Target: a Fermi velocity of 4.87 ×10⁵ m/s for ZrCd2 (I4/mmm), within 0.04 ×10⁵ m/s. Setting varied: biaxial strain in the (001) plane. Method: PBEsol in VASP. Keep in mind that the calculations are available at -3, -1.5, 0, +1.5 and +3 % and at no other settings.

The first run, at 0 %, gives 5.45 ×10⁵ m/s.

That is too high, and a single run does not tell us which way to move. A second run at -1.5 % gives 5.60 ×10⁵ m/s.

Since the last step went the wrong way, we go to the other side, to +1.5 %, and get 5.19 ×10⁵ m/s.

A straight line through the last two runs reaches the target at about +3.8 %. The nearest available setting is +3 %, which gives 4.89 ×10⁵ m/s.

That meets the target within the tolerance, which ends the search after four runs.

The runs described above are listed here in the order in which they were carried out.

```
strain (%)	mean Fermi velocity (×10⁵ m/s)
0	5.45
-1.5	5.60
1.5	5.19
3	4.89
```